This search looks for the pressure that gives PdPt5SiGe2 (Amm2) a lattice parameter b of 11.356 Å, to within 0.005 Å. Each run is a PBEsol calculation in VASP 6.6.1. Runs can be made at 0, 3, 6 and 9 GPa only.

At 9 GPa, the first result is 11.295 Å. The result so far was too low. Since pressure usually shortens the lattice parameters, the next run used 6 GPa. It gave 11.326 Å. The last two runs define a straight line. It meets the target at about 3.1 GPa. The next run is at 3 GPa, the nearest setting. The result is 11.359 Å. The result lies within the tolerance. No further runs were needed.